## The maximum zone-centre phonon frequency without LO shift of crystals of two elements and the search for a target value

Which of 16 crystals of two elements has a maximum zone-centre phonon frequency without LO shift of 60.0 cm⁻¹, within 8.0 cm⁻¹? The maximum zone-centre phonon frequency without LO shift is calculated with PET-OMat-S in UPET, one candidate at a time.

From earlier calculations, the mean nearest-neighbour distance of every candidate is already known.

| candidate | mean nearest-neighbour distance (Å) |
|---|---|
| PbSb (rock salt) | 3.184 |
| V3Pd (Cu3Au type) | 2.707 |
| MgCd (Fd-3m) | 3.054 |
| Fe2Pd3 (I4/mmm) | 2.606 |
| LuAl3 (Cu3Au type) | 2.974 |
| Al4Pt (Ccce) | 2.542 |
| V3Zn (Cu3Au type) | 2.679 |
| Fe3Co2 (Fmmm) | 2.447 |
| HfCd2 (cubic Laves) | 2.988 |
| FeAu7 (Fm-3m) | 2.910 |
| Ta3Ni4 (R-3) | 2.482 |
| Co5Ir3 (Cmm2) | 2.498 |
| FePd3 (Cmmm) | 2.738 |
| WN2 (P6_3/mmc) | 1.643 |
| Ni2Sn (P6_3/mmc) | 2.529 |
| InBi (P4/nmm) | 3.170 |

The choice rests on earlier results for crystals of two elements, in which a larger mean nearest-neighbour distance mostly comes with a lower maximum zone-centre phonon frequency without LO shift.

The search starts with Ta3Ni4, which gives 242.0 cm⁻¹.

That lies above the target. Choosing a larger mean nearest-neighbour distance leads to FePd3, at 2.738 Å, which gives 236.1 cm⁻¹.

The result is too high. Next is MgCd, whose mean nearest-neighbour distance is larger at 3.054 Å, and it gives 208.2 cm⁻¹.

Too high, so the search moves to a larger mean nearest-neighbour distance. PbSb, at 3.184 Å, gives 64.3 cm⁻¹.

It is therefore the crystal that was sought, and no further candidates need checking.